### Matching a wanted minimum direct gap across crystals that contain antimony

Sought among 16 crystals that contain antimony: a minimum direct gap of 2.904 eV, within 0.100 eV. Candidates are calculated one at a time with PBE+D3(BJ) in VASP.

Each candidate's mean nearest-neighbour distance is already known from earlier calculations:

| candidate | structure | mean nearest-neighbour distance (Å) |
|---|---|---|
| GaSbSe3 | Pnma | 2.4701 |
| InBi2SbS6 | R3m | 2.7022 |
| Si3Sb2O9 | P6_3/m | 1.6859 |
| Al2SbAs | R3m | 2.5135 |
| Sb2O5 | Cmcm | 1.9903 |
| LiSbBr2F2 | P4mm | 2.4468 |
| Sb2Br5Cl | Amm2 | 2.7827 |
| TaMo2SbO11 | R3m | 1.8088 |
| InSb3Se6 | R3m | 2.8028 |
| SbTeI | P2_1/c | 2.9253 |
| ScSbTe2S | R3m | 2.8105 |
| Sb4Se5S | Pmn2_1 | 2.6564 |
| Bi2Sb2Te4SeS | Cm | 2.9508 |
| ScSb3Te6 | R3m | 2.9745 |
| BiSb3Te4Se2 | R3m | 3.0021 |
| Bi2Sb2TeSe3S2 | Pm | 2.8169 |

Previous results for crystals that contain antimony mostly pair a larger mean nearest-neighbour distance with a smaller minimum direct gap, and candidates are chosen accordingly. For BiSb3Te4Se2, the first candidate, minimum direct gap is 0.175 eV. Since the target is undershot, the next candidate is Sb2O5, whose mean nearest-neighbour distance is smaller at 1.9903 Å, and it returns 0.548 eV. Below the target, so a smaller mean nearest-neighbour distance is tried next. Si3Sb2O9, at 1.6859 Å, gives 4.349 eV. A straight line through the last two results puts the target at a mean nearest-neighbour distance of about 1.8016 Å. Nearest among those left is TaMo2SbO11 (1.8088 Å), giving 2.850 eV. This crystal is the one looked for, and the search ends here.